### Determination of the biaxial strain in the (0001) plane at which TaMoS4 (P-6m2) attains a target strain normal to the plane

The aim is to find the biaxial strain in the (0001) plane at which the strain normal to the plane of TaMoS4 (P-6m2) equals 0.480 % to within 0.050 %. Calculations were performed with PBE+D3(BJ) in GPAW. Calculations are available only at -2, -1, +1 and +2 %.

At +1 %, the first calculation yields −0.254 %.

The value obtained so far is too low, and a crystal that is stretched in a plane usually gets thinner across it. The search therefore moved to −1 %, where the result is 0.263 %.

A linear estimate based on the last two runs gives about −1.8 %. Of the available settings, −2 % is closest. It yields 0.515 %.

With this result inside the tolerance, the search is complete. It required three runs.